The question is which of 10 crystals that contain nickel has a shear modulus within 0.80 GPa of 54.82 GPa. Calculations with EAM in LAMMPS are made for one candidate after another. The candidates are listed below together with their volume per atom. Each value is taken from earlier calculations.

```
candidate	structure	volume per atom (Å³)
Fe2Ni2AuPt3	Pmm2	13.043
FeNiPdPt	P4/mmm	13.035
Fe2NiPd	P4/mmm	12.464
Co2NiPt	I4/mmm	11.742
NiPt2W	P4/mmm	14.495
Fe3CoNi8	Pmmm	11.117
CoNi2Pt3	C2/m	12.745
Co2NiPt	R3m	12.000
Fe2CoNi5	Pmmm	11.123
NiPd	WC type	13.268
```

Within crystals that contain nickel, earlier results show a trend. Those whose volume per atom is larger mostly have a shear modulus that is lower. This trend guides which candidate is taken next.

The first candidate is Fe2NiPd. Its shear modulus comes out as 46.81 GPa. Since the result is too low, Co2NiPt (I4/mmm) is chosen next for its smaller volume per atom of 11.742 Å³. It yields 57.85 GPa. Line through the last two results: volume per atom ≈ 11.940 Å³. Nearest candidate left is Co2NiPt (R3m) at 12.000 Å³. It gives 57.62 GPa. The search closes here without a result. The rule that guided it, applied to the values obtained, calls for a volume per atom from 12.000 Å³ to 12.464 Å³. No untried candidate lies in that range. Of the crystals computed, Co2NiPt (R3m) came closest, with 57.62 GPa.